The task is to find the pressure that brings the volume per atom of ZnSiN2 (P-6m2) to 11.27 Å³, within 0.06 Å³. Each run is a calculation with r2SCAN+D3(BJ) in VASP 6.6.1. The allowed settings are 0, 3, 6 and 12 GPa, and no others.

A first calculation at 0 GPa yields 11.39 Å³. We have a value that is too high. It is known that pressure lowers the volume per atom. That points the search toward 6 GPa. With 6 GPa we obtain 10.88 Å³. The results at 0 GPa and 6 GPa bracket the target. The next run is at 3 GPa, between the two. This gives 11.11 Å³. No available setting meets the tolerance. The target 11.27 Å³ falls between the results for 0 GPa and 3 GPa, which are neighbours. We report 0 GPa as the closest, giving 11.39 Å³. Linear interpolation puts the target near 1.3 GPa.